We look for a minimum direct gap of 2.919 eV, to within 0.100 eV, among 10 crystals that contain germanium, calculating the candidates one by one with PBE in ABINIT 10.8.3.

For every candidate we already know the mean atomic mass, given in the following table.

| candidate | mean atomic mass (u) |
|---|---|
| SiGeSn2O8 (I-4) | 39 |
| Li2In2SiGe3O12 (P1) | 34 |
| Si2Ge3 (R3m) | 55 |
| HfGeO4 (Cmmm) | 53 |
| Si2GeSn3N8 (Pm) | 43 |
| SiGe (R-3m) | 50 |
| Ti2GeO6 (C222) | 29 |
| SiGe (R3m) | 50 |
| CdGeP2 (I-42d) | 62 |
| SiGeO4 (C2) | 27 |

Previous results for crystals that contain germanium point to a simple trend, in which those with a higher mean atomic mass mostly have a smaller minimum direct gap. The choice of candidates follows this trend.

1. The first candidate is SiGeSn2O8, and its minimum direct gap comes out as 1.390 eV.
2. The result is below the target, so we pick a crystal with a lower mean atomic mass. Ti2GeO6, at 29 u, gives 3.710 eV.
3. The straight line through the last two results meets the target at a mean atomic mass of about 32 u, so Li2In2SiGe3O12, with 34 u, comes next. It gives 2.888 eV.

Its value matches the target of 2.919 eV within the tolerance, so this is the crystal the search was meant to find.